We want the biaxial strain in the (001) plane at which Sr2MnHgO4 (P4/mmm) has a density of 5.804 g/cm³. A deviation of up to 0.020 g/cm³ is acceptable. The calculations use PBE in VASP 6.6.1. Runs are available only at 0, +1.5, +3 and +4.5 %.

We begin at +3 %. The result is 5.565 g/cm³. At this point the value is too low. A known fact helps here: stretching a crystal usually lowers its density. It points the search toward +1.5 %. The value for +1.5 % is 5.688 g/cm³. The last two runs define a straight line. That line hits the target at roughly +0.1 %. The run at 0 %, the nearest setting, gives 5.812 g/cm³. At 0 % the result is 5.812 g/cm³, close enough to 5.804 g/cm³. We stop here, after three runs.